Looking for a target bulk modulus among crystals of three elements

Here's the question. We have 12 crystals of three elements. Which one has a bulk modulus of 99 GPa, within 8 GPa? We calculate the bulk modulus with PET-MAD-S 1.6 in UPET, one candidate at a time.

Earlier calculations gave the mean nearest-neighbour distance for every candidate. The table lists them.

```
candidate,mean nearest-neighbour distance (Å)
Al6Cu2Ru (Cmmm),2.506
Zr2SeS (Imm2),2.691
Ta3VC2 (P3m1),2.141
Ge5Te4S (Cm),2.716
WMo3N4 (P-6m2),2.150
HfNbGa6 (C2/m),2.690
HfSiC2 (R3m),1.958
CsTlBr2 (P-3m1),3.444
Sc2GeTe (R-3m),2.796
ZrHf4N5 (R-3m),2.259
Al3SbP2 (P3m1),2.419
Nb2VSn (Ama2),2.662
```

Here is a useful trend. Among crystals of three elements, when the mean nearest-neighbour distance is larger, the bulk modulus is mostly lower. Earlier results show this. We follow it.

Start with Nb2VSn. It comes out at 141 GPa.

Above target. Next is Sc2GeTe, whose mean nearest-neighbour distance is larger, at 2.796 Å. We get 62 GPa.

A linear estimate from the last two results says: mean nearest-neighbour distance near 2.733 Å. The nearest candidate left is Ge5Te4S, with 2.716 Å. Result: 30 GPa.

The result for Ge5Te4S moved away from the target. That goes against the rule of thumb. So the mean nearest-neighbour distance isn't all that counts. We keep going. As the value fell short of the target, HfNbGa6, whose mean nearest-neighbour distance is smaller at 2.690 Å, was calculated next and gave 101 GPa.

So this is the crystal we were looking for.